# Tuning the volume per atom of Ru2SnPbO6 (P4/mmm) by pressure

We look for the pressure that brings the volume per atom of Ru2SnPbO6 (P4/mmm) to 11.495 Å³, to within 0.020 Å³, calculating with LDA in VASP. Only the settings 0, 2, 4 and 8 GPa were available for the calculations.

We start at 8 GPa, which gives 11.321 Å³. The value so far is too low. Since pressure lowers the volume per atom, the next setting should lie on the side that corrects this, so we try 2 GPa, which gives 11.602 Å³. From the last two runs, a linear estimate gives about 4.3 GPa. We take the nearest available setting, 4 GPa, and obtain 11.504 Å³. The result is within the tolerance, so the search is complete after three runs in total.